Finding the biaxial strain in the (111) plane that gives BaSrTi2O6 (Fm-3m) its wanted density

Calculations with CHGNet 0.3.0 in the chgnet package tell us at which biaxial strain in the (111) plane the density of BaSrTi2O6 (Fm-3m) equals 5.51 g/cm³ within 0.01 g/cm³. Only the settings -3, -2, -1 and 0 % are available for a run, and the search stays within them.

The first run, at 0 %, gives 5.45 g/cm³.

The current result is too low. Since stretching a crystal usually lowers its density, the next run moves to −1 %, which gives 5.51 g/cm³. That is close enough to the target of 5.51 g/cm³, and the search ends here.